### Finding the biaxial strain in the (001) plane that gives VGa (Cmcm) a chosen density

We look for the biaxial strain in the (001) plane that brings the density of VGa (Cmcm) to 7.31 g/cm³, within 0.01 g/cm³, using r2SCAN+SOC calculations in the unnamed plane-wave code. The accessible settings are limited to -1.5, -0.75, 0, +0.75 and +1.5 %.

Starting at 0 %, the result is 7.20 g/cm³. So far the value is too low, and stretching a crystal usually lowers its density. Hence the next run uses −0.75 %. Result: 7.25 g/cm³.

Drawing a straight line through the last two results puts the target near −1.65 %. The run at −1.5 %, the nearest setting, gives 7.31 g/cm³. This matches the target of 7.31 g/cm³ within the tolerance, so the search ends after three runs.